## A worked search: volume per atom across crystals that contain antimony

We have 10 crystals that contain antimony. We want one with a volume per atom of 43.7 Å³, give or take 0.7 Å³. Each candidate is calculated in turn, using r2SCAN in GPAW 26.7.0.

The table below lists the mean atomic mass of each candidate. These values are already known.

| candidate | structure | mean atomic mass (u) |
|---|---|---|
| MnFeSb | P-62m | 77.5 |
| AlSb2As2N | I-4m2 | 72.4 |
| SnSb | P6/mmm | 120.2 |
| InSb | wurtzite | 118.3 |
| GaInSbAs | I-4m2 | 95.3 |
| Ni3Cu3Sb2 | Pmm2 | 76.3 |
| BaSb | P-6m2 | 129.5 |
| ZrCoSb | half-Heusler | 90.6 |
| Ag3Bi2SbSe6 | P-3m1 | 111.4 |
| SbAs | CsCl type | 98.3 |

In earlier results for crystals that contain antimony, mean atomic mass and volume per atom mostly rise together. So we pick candidates by their mean atomic mass.

1. First up: Ag3Bi2SbSe6. We get a volume per atom of 24.5 Å³.
2. With the result below the target, the search moved to SnSb, whose mean atomic mass is higher at 120.2 u, and obtained 28.0 Å³.
3. Since the value is too low, a crystal with a higher mean atomic mass is chosen next. This is BaSb, with 129.5 u, and it gives 43.9 Å³.

So this is the crystal that matches the target of 43.7 Å³. The search ends.